This search covers 11 crystals of four elements. The target is a minimum direct gap of 2.3 eV, with a tolerance of 0.1 eV, and I calculate the candidates singly with PBEsol+D3(BJ) in GPAW 26.7.0. The starting point was a set of structures relaxed earlier with r2SCAN.

For every candidate I already have the mean atomic mass, given in this table.

| candidate | mean atomic mass (u) |
|---|---|
| CdCu2SiSe4 (I-42m) | 73 |
| SnAsPS6 (R3) | 46 |
| Mg2GeSnO4 (Cm) | 38 |
| Mg2GePbO4 (Cm) | 49 |
| BaSrHN (Cm) | 60 |
| Zn2CdTe2Se (Cm) | 96 |
| ZnGa4CdSe8 (C2) | 78 |
| KLaSn2O6 (P4/mmm) | 51 |
| Mg2GeSnO6 (Cc) | 34 |
| SrTe2C2N2 (C2/c) | 56 |
| CaZnSi2O6 (C2/c) | 26 |

Among crystals of four elements, earlier results show that a higher mean atomic mass mostly goes with a smaller minimum direct gap. I let this guide which candidate to try.

1. First I calculated Zn2CdTe2Se, and the minimum direct gap is 0.6 eV.
2. Since the result is too low, I moved to SrTe2C2N2, whose mean atomic mass is lower at 56 u. The result is 2.4 eV.

This crystal meets the target of 2.3 eV, and I stopped the search here.